The task is to find the biaxial strain in the (001) plane at which ZrHf4C2N3 (Imm2) has a volume per atom of 12.48 Å³, to within 0.05 Å³. The volume per atom is calculated with PET-OMat-S in UPET. We are restricted to runs at -3, -1.5, 0, +1.5 and +3 %.

The first run, at 0 %, gives 12.12 Å³. The value so far is too low. Since stretching a crystal usually gives it more volume, the next setting to try is +3 %, which gives 12.64 Å³.

The linear estimate from the last two runs is about +2.1 %. The closest setting we can use is +1.5 %, and there the result is 12.38 Å³. Between the neighbouring settings +1.5 % and +3 % the result passes the target of 12.48 Å³, but neither of them lands within the tolerance. Of the two, +1.5 % comes closest, giving 12.38 Å³. Drawing a straight line between the two results, the target would be reached at about +2.1 %.